Search over pressure for a target lattice parameter c in Al4SbAsN2 (P3m1)

We want to know the pressure at which Al4SbAsN2 (P3m1) has a lattice parameter c of 14.115 Å, to within 0.030 Å. The runs below were done with PBEsol in VASP 6.6.1. Results can be looked up for the settings 0, 5, 10, 15 and 20 GPa, but not for any intermediate setting.

At 0 GPa, the first run gives 14.589 Å. The value so far is too high. Since pressure usually shortens the lattice parameters, the next run moves to 5 GPa, which gives 14.426 Å. From a linear estimate based on the last two runs, the target should lie at about 14.5 GPa. Running at 15 GPa, the closest available setting, gives 14.136 Å. That is close enough to the target of 14.115 Å, and the search ends after three runs.

Here are all the runs from this section, in the order they were made.

```
pressure (GPa)   c (Å)
0               14.589
5               14.426
15              14.136
```